At what strain along [111] under uniaxial stress does the mean nearest-neighbour distance of ZnGa2O4 (spinel) come to 1.9737 Å, within 0.0004 Å? The runs below, done with LDA in CP2K, answer this. Keep in mind that we can run it at 0, +1.2, +2.4 and +3.6 %, and at no other setting.

The first run was at 0 %, with a result of 1.9646 Å. Up to now the value is too low. It is known that stretching a crystal usually moves its atoms apart. Following that, the search moves on to +2.4 %, where the result is 1.9718 Å. The result moved towards the target but didn't reach it, so I went on to +3.6 %, which gave 1.9734 Å. That meets the target within the tolerance, so there was no need to go further. In all, the search used three runs.